Among 13 films with (010) faces that contain sulfur, I searched for one whose ionisation energy equals 6.04 eV to within 0.05 eV, using LDA calculations in Quantum ESPRESSO 7.5, one candidate at a time.

The band gap of each candidate is known from earlier calculations and is listed below.

```
candidate           crystal structure    film  band gap (eV)
ZnCd2Te2S(010)                   Imm2   4.3 Å          1.187
Pb2SeS(010)                      C2/m   4.2 Å          1.533
MgZn2S3(010)                       Cc  11.5 Å          2.580
Zn3SeS2(010)                       Cc   5.7 Å          2.097
PdS2(010)                        Pbca   5.6 Å          0.608
PdPtSe2S2(010)                 P2_1/c   5.6 Å          0.244
La2S3(010)                       Pnma   6.1 Å          1.713
Na2SO4(010)                      Fddd  11.9 Å          4.597
Mg2CdHg2Te3S2(010)                 Cm   4.4 Å          1.998
ZrPbS3(010)                      Pnma   3.7 Å          2.024
Sb4Te3S3(010)                    C2/m   8.1 Å          0.753
ZnCd2SeS2(010)                     Cm   4.0 Å          2.077
Pt3Se4S2(010)                      Cm   3.7 Å          0.199
```

Among films with (010) faces that contain sulfur, a larger band gap has mostly gone with a higher ionisation energy in earlier results, and I chose candidates accordingly. Starting with Sb4Te3S3(010), I obtain 5.07 eV. To raise the result, I turned to MgZn2S3(010), which has a larger band gap of 2.580 eV. Its result is 6.22 eV. A straight line through the last two results puts the target at a band gap of about 2.294 eV. Of the remaining candidates, Zn3SeS2(010) comes nearest (2.097 eV), and it gives 6.06 eV. That is within the tolerance of the target, and I stopped the search at this crystal.